The aim here is to find the biaxial strain in the (0001) plane at which ScInCu2O4 (P-3m1) has a minimum direct gap of 3.14 eV, to within 0.02 eV, using HSE06 in VASP 6.6.1. The structures used here come from a prior relaxation with r2SCAN. The calculations are limited to a fixed set of settings, namely -3, -1.5, 0, +1.5 and +3 %.

We start at +3 %, which gives 2.89 eV. With the first run already at an end of the range and its value too low, there was just one direction left to go. Moving that way to +1.5 % gave 2.99 eV. We are heading in the right direction but are not there yet. A run at -1.5 %, further along, gives 3.15 eV. This is close enough to the target of 3.14 eV, within the tolerance, and the search ends after three runs. If we interpolate between the runs, the point where the result equals 3.14 eV lies near -1.31 %.